# Sifting through crystals that contain strontium in pursuit of a given minimum direct gap

The task is to find, among 9 crystals that contain strontium, one with a minimum direct gap of 2.3 eV, give or take 0.2 eV. Candidates are calculated one by one with PBE0 in VASP. The crystal structures had already been relaxed with PBE before these calculations were made.

The candidates and their known values of mean atomic mass are these:

```
candidate                  mean atomic mass (u)
SrLi3GaTe4 (P-43m)                        76.51
BaSrHf2O6 (P4/mmm)                        67.79
SrTiO3 (cubic perovskite)                 36.70
SrTi2PbO6 (I4mm)                          48.65
Sr2TiPbO6 (P4mm)                          52.63
Sr3SnO (Pm-3m)                            79.51
Ba2SrTi3O9 (Pmm2)                         43.32
K5Sr2Bi3 (I4/mmm)                         99.77
Sr2TiSnO6 (Fm-3m)                         43.78
```

Among crystals that contain strontium, a higher mean atomic mass has usually gone together with a smaller minimum direct gap. That pattern steers the search.

The search opens with K5Sr2Bi3, and the result is 1.0 eV.

Since the value is below the target, a crystal with a lower mean atomic mass comes next. SrLi3GaTe4, whose mean atomic mass is 76.51 u, yields 2.2 eV.

With that result, the search has found its crystal, after two runs.